The biaxial strain in the (0001) plane required for the effective hole mass of Sc2Al3In2N7 (R3m) to reach 0.612 mₑ, within a tolerance of 0.004 mₑ, is located by a series of PBEsol runs in VASP 6.6.1. The accessible settings were limited to -3, -2, -1 and 0 %, and no intermediate values were considered.

The first run, at 0 %, gives 0.680 mₑ. The value from the first run at an extreme setting was found to be too high, which left settings on one side only. -2 % was taken next and gave 0.610 mₑ. The target of 0.612 mₑ is thus met within the tolerance, and no further runs were required. An interpolated setting of about -1.94 % is obtained for a value of exactly 0.612 mₑ.